Among 11 crystals that contain nitrogen, I looked for a Young's modulus of 285.24 GPa to within 20.00 GPa, calculating one candidate at a time with PBEsol in VASP 6.6.1. The table below lists the formation energy for every candidate, taken from earlier calculations.

| candidate | structure | formation energy (eV/atom) |
|---|---|---|
| GaAl3N4 | P-4m2 | −1.2770 |
| AlB4Sb4N | R3m | 0.1786 |
| CaMg2PN | P4/mmm | −0.8868 |
| Zr2TiNbN4 | P-6m2 | −1.7272 |
| VN | NiAs type | −1.2903 |
| Zr2NbCN2 | I4mm | −1.4102 |
| Zr3HfN4 | Pm-3m | −1.9725 |
| In2PN | P3m1 | 0.0598 |
| CuAg2SeC3S2N3 | Cm | 0.2620 |
| TlNO3 | R3m | −0.6549 |
| Li8PH2N | I-4 | −0.4557 |

Earlier results offer a useful hint for crystals that contain nitrogen. Those with a higher formation energy mostly have a lower Young's modulus, so I chose with that in mind. The first candidate is AlB4Sb4N, and its Young's modulus comes out as 173.75 GPa. The result is below the target, so I picked Li8PH2N, whose formation energy is lower at −0.4557 eV/atom. It gives 22.34 GPa. That step with Li8PH2N took me further from the target, which shows that the formation energy is not everything. The search goes on. Falling short of the target, I turned to a crystal with a lower formation energy, Zr2NbCN2 at −1.4102 eV/atom. It gives 425.24 GPa. The linear estimate from the last two results is a formation energy of about −1.0785 eV/atom. CaMg2PN, with −0.8868 eV/atom, is nearest among those left and gives 165.49 GPa. Drawing a straight line through the last two results, I expect the target near a formation energy of −1.1281 eV/atom. The closest candidate left is GaAl3N4, at −1.2770 eV/atom, which gives 290.04 GPa. With this, the search is over: this crystal is the one I was after.